## Which of the crystals that contain germanium has the wanted transverse speed of sound?

Out of 11 crystals that contain germanium, we wanted the one whose transverse speed of sound is 2.4 km/s, give or take 0.1 km/s. Each candidate was calculated in turn with PBEsol, using the unnamed plane-wave code.

Previous calculations provide the mean nearest-neighbour distance of all candidates, as follows:

```
candidate            mean nearest-neighbour distance (Å)
TiNbSi3Ge (C2)                                      2.55
LiYGe (P6_3mc)                                      2.69
Ge7C (Pmn2_1)                                       2.23
HfNbGe2 (P4/mmm)                                    2.64
ZrHfGe2O8 (Cm)                                      1.87
GeSnO4 (P-42_1m)                                    1.93
Mg2SiGeO6 (R3)                                      1.85
GeSn2Te4 (C2/m)                                     2.94
Sc4Au4GeSn3 (P-43m)                                 2.74
TaWGe4 (P4/mmm)                                     2.71
GeO2 (Pa-3)                                         1.92
```

The choice is guided by earlier results for crystals that contain germanium: in those, a larger mean nearest-neighbour distance mostly came with a lower transverse speed of sound. The first candidate is GeSnO4, and its transverse speed of sound comes out at 4.0 km/s. That is too high, so the next candidate should have a larger mean nearest-neighbour distance: TiNbSi3Ge, with a mean nearest-neighbour distance of 2.55 Å. It gives 4.7 km/s. The result for TiNbSi3Ge moved away from the target, against the rule of thumb, so the mean nearest-neighbour distance is not all that counts. The search goes on. Next comes GeSn2Te4, chosen for its larger mean nearest-neighbour distance of 2.94 Å because the last result was too high, and it yields 1.5 km/s. A linear estimate from the last two runs gives a mean nearest-neighbour distance of roughly 2.83 Å. The nearest crystal still available is Sc4Au4GeSn3 (2.74 Å), with a result of 2.3 km/s. This crystal is the answer, since its result is within the tolerance of the target.